For AlAs (zinc blende), we search for the strain along [001] under uniaxial stress that brings the phonon-limited hole mobility at 300 K across the stress to 253 cm²/(V s) within 10 cm²/(V s). Each run is a PBEsol calculation in Quantum ESPRESSO. For the mobility, the bands were fitted to HSE06 in VASP, and the electron–phonon couplings come from a GGA in Quantum ESPRESSO. Keep in mind that calculations can be run only at 0, +1.5, +3 and +4.5 %, so the answer has to be one of these settings.

A first run at 0 % yields 187 cm²/(V s).

Since the first run, at the very edge of the range, fell short of the target, the search could only move one way. The run at +3 % followed and returned 341 cm²/(V s).

Following a straight line through the last two runs leads to roughly +1.3 %. The closest available setting, +1.5 %, yields 260 cm²/(V s).

With this result inside the tolerance, the search is complete. It took three runs in total.